Finding the biaxial strain in the (0001) plane that gives GaP (wurtzite) a chosen band gap

For GaP (wurtzite), which biaxial strain in the (0001) plane gives a band gap of 1.690 eV, within 0.040 eV? We answer this with calculations in GPAW, using GLLB-SC. The calculations use structures that had previously been relaxed with PBE. The choice of settings is limited to 0, +1, +2 and +3 %, and no further values can be calculated.

We begin at 0 %, which gives 2.142 eV. With the first setting already at the limit of the range and its result too high, every remaining candidate lies on one side. Next in line is +2 %, with a result of 1.718 eV. Since this is close enough to 1.690 eV, the search ends at this point.